Screening crystals with the cubic perovskite structure that contain oxygen by density

Goal: a density of 8.45 g/cm³, within 0.10 g/cm³, among 9 crystals with the cubic perovskite structure that contain oxygen. The density comes from LDA calculations in SIESTA, one candidate at a time.

The mean atomic mass of each candidate is already known and is listed below.

```json
[
  {"candidate": "ZrGeO3", "mean atomic mass (u)": 42.37},
  {"candidate": "NbPbO3", "mean atomic mass (u)": 69.62},
  {"candidate": "InWO3", "mean atomic mass (u)": 69.33},
  {"candidate": "TiBiO3", "mean atomic mass (u)": 60.97},
  {"candidate": "SrNbO3", "mean atomic mass (u)": 45.70},
  {"candidate": "AgNbO3", "mean atomic mass (u)": 49.75},
  {"candidate": "BaTaO3", "mean atomic mass (u)": 73.26},
  {"candidate": "RuBiO3", "mean atomic mass (u)": 71.61},
  {"candidate": "CsBiO3", "mean atomic mass (u)": 77.98}
]
```

Earlier results for crystals with the cubic perovskite structure that contain oxygen show that those with a higher mean atomic mass mostly have a higher density. This guides the choice of the next candidate. I start with NbPbO3, which gives 8.91 g/cm³. Too high, so I pick TiBiO3, whose mean atomic mass is lower at 60.97 u. Its result is 8.52 g/cm³. With this, the crystal that meets the target of 8.45 g/cm³ is found, and the search ends.